Using r2SCAN in VASP, the pressure is varied until the minimum direct gap of InS (I4/mmm) lies within 0.01 eV of 1.46 eV. Runs are possible at 0, 0.5, 1 and 1.5 GPa only, so the answer has to be one of these settings.

The search begins at 0 GPa, with a result of 1.41 eV. A value below the target came from the very first run, which used an extreme setting. Only the settings on the opposite side are left, and 1 GPa is tried next, giving 1.47 eV. Here the target of 1.46 eV is met within the tolerance, after two runs in total. Between the runs, an interpolation places the setting for exactly 1.46 eV near 0.833 GPa.